This section searches 11 crystals that contain tungsten for a density of states near the Fermi level of 1.051 states/eV per atom ± 0.020 states/eV per atom. Calculations use TPSS in VASP, one candidate at a time. Crystal structures were relaxed with r2SCAN before these calculations.

The following table lists the known mean atomic mass of each candidate.

| candidate | structure | mean atomic mass (u) |
|---|---|---|
| TiWCN | P2/m | 64 |
| SrNbTlWO6 | F-43m | 66 |
| TaNbW2C2N2 | Pmm2 | 87 |
| ZrTa2W2C5 | Imm2 | 88 |
| NbPtIrW5 | Pmm2 | 175 |
| Pt3W2Ge | Cm | 171 |
| Ba2MgWS6 | Fm-3m | 68 |
| PtRu2W | Amm2 | 145 |
| TaW3Si5 | Cm | 97 |
| WP2 | C2/m | 82 |
| Zr2W3Si4 | C2/m | 94 |

Among crystals that contain tungsten, a higher mean atomic mass has mostly gone with a higher density of states near the Fermi level in earlier results, and the search uses this. Pt3W2Ge is calculated first. Result: 0.586 states/eV per atom. The value is too low. NbPtIrW5, whose mean atomic mass is higher at 175 u, is calculated next and gives 1.056 states/eV per atom. The result matches 1.051 states/eV per atom, so this crystal is the one sought. The search ends after two runs.